We determine the thickness of a hydrogen-capped film with (101) faces for which the band gap of C (I4/mmm) equals 2.310 eV within 0.030 eV, and we do so by running PBE calculations in VASP 6.6.1. For the geometry, we rely on a prior relaxation with LDA. Only the settings 4.3, 6.5, 8.6 and 10.8 Å are open to us for calculations.

The search starts at 4.3 Å, where the result is 2.634 eV. I start at one end of the range, and the result is too high. This leaves settings on one side only. With 6.5 Å, the value becomes 2.302 eV. This lies within the tolerance of the target, so the search ends after two runs.